Which biaxial strain in the (001) plane gives MgSiO3 (C2/c) the strain normal to the plane we want

The question here is at which biaxial strain in the (001) plane the strain normal to the plane of MgSiO3 (C2/c) reaches 0.75 %, within 0.10 %. We answer it with rigid-ion Morse calculations in LAMMPS. The available settings are -3, -1.5, +1.5 and +3 %, and no others can be run.

The first run, at +3 %, gives -1.33 %.

Running -1.5 % next gives 0.71 %. The choice of side comes from the fact that a crystal that is stretched in a plane usually gets thinner across it, and the value before it was too low.

That lands within the tolerance, so we are done after two runs.